Target: a volume per atom of 18.93 Å³ ± 0.20 Å³ for S (P3_221). Runs with PBE+D3(BJ) in ABINIT vary the pressure until the target is met. Runs are possible only at 0, 1.5, 3 and 4.5 GPa.

Starting at 0 GPa, the calculation returns 23.81 Å³.

The current result is too high. It is known that pressure lowers the volume per atom. This points to 3 GPa, which gives 19.91 Å³.

The change points the right way but falls short. We continue to 4.5 GPa and get 18.92 Å³.

This lies within the tolerance, so the search ends after three runs.